**Selecting from crystals of two elements by refractive index**

The refractive index is to be 2.228, within 0.020, for one of 8 crystals of two elements. Candidates are calculated singly with RPBE+D3, using VASP.

For reference, earlier calculations provide the minimum direct gap of every candidate:

| candidate | minimum direct gap (eV) |
|---|---|
| Li2Te (antifluorite) | 3.44 |
| LiF (rock salt) | 9.04 |
| Li2Se (antifluorite) | 3.75 |
| CdCl2 (R-3m) | 3.72 |
| LiI (NiAs type) | 4.40 |
| LiBr (NiAs type) | 5.05 |
| LiCl (NiAs type) | 6.40 |
| AlP (zinc blende) | 3.36 |

Among crystals of two elements, a larger minimum direct gap has mostly gone with a lower refractive index in earlier results, and we use this to choose.

Candidate 1 is CdCl2, with a refractive index of 1.822. The result is too low, so a crystal with a smaller minimum direct gap comes next: AlP, with a minimum direct gap of 3.36 eV. It gives 2.821. The linear estimate for the minimum direct gap is about 3.57 eV. The nearest candidate left is Li2Te (3.44 eV), giving 2.229. This crystal therefore meets the requirement, which ends the search.